This section searches 14 crystals that contain sulfur for a minimum direct gap of 2.76 eV within 0.06 eV, calculating one candidate at a time with r2SCAN+D3(BJ) in GPAW 26.7.0. Structural relaxation preceded the calculations and was carried out with PBE+D3(BJ).

For all candidates the mean atomic mass is available in advance. It is listed below.

| candidate | structure | mean atomic mass (u) |
|---|---|---|
| Ga2In6Se5S3 | Pm | 82 |
| Hg3TeS2 | C2 | 132 |
| GaInS2 | Pm | 62 |
| SbSBr | Pnma | 78 |
| GeSeS | P3m1 | 61 |
| InSbTe2S | R3m | 105 |
| SnS2 | CdI2 type | 61 |
| SnSeS | Cm | 77 |
| Al4Se3S | P3m1 | 47 |
| Ga2SeS | P6_3mc | 63 |
| In8Te3Se3S2 | Pm | 100 |
| Bi2TeSeS | R3m | 131 |
| Ga7InSe4S4 | Cm | 65 |
| InS | P-6m2 | 73 |

For crystals that contain sulfur, previous calculations indicate that the minimum direct gap is mostly smaller where the mean atomic mass is higher. The candidates are selected on this basis. The search begins with Ga2SeS. Its minimum direct gap is 1.63 eV. Being below the target, the result points to a crystal with a lower mean atomic mass. For Al4Se3S, with 47 u, the calculation gives 2.72 eV. The result for Al4Se3S, 2.72 eV, meets the target of 2.76 eV. The search ends after two runs.